## Adjusting biaxial strain in the (0001) plane to reach a set mean nearest-neighbour distance for WMo3Se4S4 (P3m1)

PBE+D3(BJ) calculations in VASP are used to find at which biaxial strain in the (0001) plane the mean nearest-neighbour distance of WMo3Se4S4 (P3m1) equals 2.4406 Å, within 0.0020 Å. Calculations can be carried out only at the following settings: -2.4, -1.2, 0, +1.2 and +2.4 %.

A first run at 0 % yields 2.4562 Å. At this stage the value is too high. Given that stretching a crystal usually moves its atoms apart, -2.4 % is the setting to try next, and it gives 2.4416 Å. That result lies within the tolerance, so the search stops here after two runs.